### Picking out one of the crystals that contain gallium by its band gap

The task: find, among 14 crystals that contain gallium, a crystal whose band gap is 0.582 eV, within 0.100 eV. Each candidate gets its own LDA calculation in VASP 6.6.1. r2SCAN supplies the relaxed structures on which these calculations rest. Our starting point is the mean atomic mass of each candidate, listed below.

| candidate | structure | mean atomic mass (u) |
|---|---|---|
| GaInCu2W4O16 | C2 | 54 |
| GaCuW2O8 | C2/c | 52 |
| GaAs | Pa-3 | 72 |
| Ga2Ge2O7 | C2/c | 36 |
| AlGaInSbAs2 | C2 | 81 |
| SrZn3Ga | I4mm | 71 |
| GaInAu2O4 | C2/m | 80 |
| ScGa5N6 | P3m1 | 40 |
| Ga6SbAs5 | P31m | 76 |
| Al4GaSb5 | Imm2 | 79 |
| GaInAg2O4 | C2/m | 58 |
| YGaIn2N4 | Pm | 56 |
| GaN | wurtzite | 42 |
| ZnGa2SiN4 | I-42m | 36 |

Earlier results on crystals that contain gallium point to a trend: where the mean atomic mass is higher, the band gap is mostly smaller. This trend guides the choice.

First we calculate GaCuW2O8, which gives a band gap of 0.813 eV. The value is too high. Next comes YGaIn2N4, whose mean atomic mass of 56 u is higher, and it gives 0.617 eV. This is the crystal we are looking for, so the search stops here.